The question was which of 12 crystals of four elements reaches a minimum direct gap of 4.662 eV within 0.200 eV, and we answered it by calculating one candidate at a time with PBEsol in VASP.

The table below lists the mean nearest-neighbour distance of each candidate, as known from earlier calculations.

| candidate | structure | mean nearest-neighbour distance (Å) |
|---|---|---|
| LaAl2BiO6 | R32 | 2.007 |
| LaSc2BiO6 | I-42m | 2.137 |
| SiBPN4 | R3 | 1.498 |
| Y2GaInN4 | P2/m | 2.290 |
| Na4WMoO8 | F-43m | 1.956 |
| Al3InSb2As2 | Amm2 | 2.559 |
| LiAgSe3C | Cc | 2.100 |
| AlGa3Cu4O8 | P-3m1 | 1.879 |
| Cs2SnI3Br3 | Fmm2 | 3.002 |
| Al2Ga2GeO8 | C2/m | 1.847 |
| ScAl4Ga3N8 | Cm | 1.913 |
| YInSeO | R3m | 2.520 |

For crystals of four elements, earlier results show a smaller minimum direct gap mostly where the mean nearest-neighbour distance is larger, so this trend guides the search. We started with LiAgSe3C, which gives 1.254 eV. Too low, so a smaller mean nearest-neighbour distance was needed next. SiBPN4, with a mean nearest-neighbour distance of 1.498 Å, yields 4.532 eV. That is close enough to the target, 4.662 eV, and the search ends with this crystal after two runs.